## Setting the band gap of ZrSi4GeN8 (Pm) by adjusting the strain along [001] under uniaxial stress

I ask at which strain along [001] under uniaxial stress the band gap of ZrSi4GeN8 (Pm) reaches 1.818 eV, within 0.006 eV, and answer this with GFN1-xTB calculations in tblite. I could only run calculations at 0, +1, +2 and +3 %, so the answer is restricted to these settings.

At +3 %, the first calculation yields 1.849 eV. My first result, obtained at one limit of the settings, exceeded the target. With only one direction left to explore, I ran +2 % next and obtained 1.829 eV. The last two runs, joined by a straight line, put the target at roughly +1.5 %. At +1 %, the nearest available setting, I find 1.799 eV. No setting met the target. The target of 1.818 eV lies between the results for +1 % and +2 %, which are neighbouring settings, but neither result is within the tolerance. The closest is +2 %, with 1.829 eV. A linear interpolation between the two suggests the target would be reached at about +1.6 %.